Problem: at which strain along [0001] under uniaxial stress does the density of LiAlO2 (R-3m) reach 3.534 g/cm³, to within 0.007 g/cm³? We answer this with PBEsol calculations in VASP. Keep in mind that calculations are available only at -4.5, -3, -1.5 and 0 %, so the answer has to be one of these settings.

At 0 %, the first calculation yields 3.401 g/cm³. So far the result is too low. Recall that stretching a crystal usually lowers its density. Following that, we try -3 % next and obtain 3.490 g/cm³. From the last two runs, a linear estimate gives roughly -4.5 %. The closest available choice is -4.5 %, where we find 3.533 g/cm³. The target is met within the tolerance, and the search is complete.

The table below lists all runs described above, in the order in which they were made.

| strain (%) | density (g/cm³) |
|---|---|
| 0 | 3.401 |
| -3 | 3.490 |
| -4.5 | 3.533 |